Which pressure puts the lattice parameter a of Sc2TaNbN4 (P3m1) at 3.0678 Å, within 0.0020 Å? Calculations with PBE in VASP settle it. Runs are only available at 0, 2.5, 5, 7.5 and 10 GPa.

I started at 0 GPa and got 3.0877 Å.

So far the result is too high. Because pressure usually shortens the lattice parameters, the setting moves to 5 GPa, which gives 3.0686 Å. That is within the tolerance, so the search stops here.